## A search over crystals of space group P4/mmm for a given density

Which of 11 crystals of space group P4/mmm has a density of 11.261 g/cm³, within 0.200 g/cm³? The density is calculated for one candidate at a time, with r2SCAN in GPAW 26.7.0.

The following table gives the known mean atomic mass of every candidate.

```
candidate	mean atomic mass (u)
CuPt	129.31
BaTiAl2O6	33.52
BaCaF4	42.23
ZnSnSe2	85.51
Al2RhRu	64.49
ZrTiPb2O6	64.95
V3Cr5	51.60
Ge2SeS	64.07
BaZrAl2O6	37.85
WS2O	65.99
BaHfAl2O6	46.58
```

The choice is guided by earlier results for crystals of space group P4/mmm, which show that those with a higher mean atomic mass mostly have a higher density.

We begin with BaCaF4, which gives 4.218 g/cm³.

This is too low, so a crystal with a higher mean atomic mass is chosen next: ZnSnSe2, with a mean atomic mass of 85.51 u. It gives 6.178 g/cm³.

The value is below the target, which points to a higher mean atomic mass. Accordingly, CuPt (mean atomic mass 129.31 u) is calculated and gives 15.807 g/cm³.

After three runs, the search ends without a match. The results so far, together with the rule that guided the search, place the wanted crystal at a mean atomic mass between 85.51 u and 129.31 u, yet none of the remaining candidates falls within that interval. The closest result was obtained for CuPt, at 15.807 g/cm³.